For EuO (rock salt), we searched for the pressure yielding a shortest interatomic distance of 2.477 Å within 0.004 Å, with each run calculated at the PBE level in the unnamed code. Runs can be carried out only at -2, 0, 0.3, 0.7, 3, 5 and 7.5 GPa, with no intermediate settings.

At 0 GPa, the initial run returns 2.531 Å.

It is known that pressure usually brings the atoms closer together. As the value reached so far is too high, the search moves to the side this points to, where 0.7 GPa gives 2.525 Å.

The linear estimate based on the last two runs is about 6.30 GPa, and the closest setting that can be used, 7.5 GPa, gives 2.475 Å.

The result lies close enough to 2.477 Å to fall within the tolerance, and no further runs are needed.